At which biaxial strain in the (0001) plane does the birefringence of SiC (R3m) reach 0.0312, within 0.0030? To answer this, calculations with r2SCAN in the unnamed code are run at several settings. The calculations, however, can only be carried out at -1.6, -0.8, 0, +0.8 and +1.6 %, and at no other settings.

The first run, at 0 %, gives 0.0461. This is too high, and a single run does not tell us which way to move, so a second run is made at -1.6 %. It gives 0.0717. A linear estimate from the last two runs places the target at roughly +0.93 %, so the next run is at the nearest available setting, +0.8 %. It gives 0.0325. The result is close enough to the target value of 0.0312 to fall within the tolerance, and the search is complete after three runs.